This section determines the strain along [001] under uniaxial stress at which the minimum direct gap of SiGe3O8 (P2/m) reaches 3.64 eV, within 0.01 eV, using HSE06@PBE calculations in GPAW. The geometries used here come from an earlier relaxation with PBE. Calculations are available only at the settings -1.6, -0.8, 0, +0.8 and +1.6 %.

Starting at -0.8 %, the calculation returns 3.70 eV. The result lies above the target. Since one run alone does not indicate the direction, a second run follows at +0.8 %, giving 3.66 eV. A linear estimate from the last two results places the target near +1.60 %. The closest setting available, +1.6 %, yields 3.64 eV. This satisfies the tolerance, which concludes the search.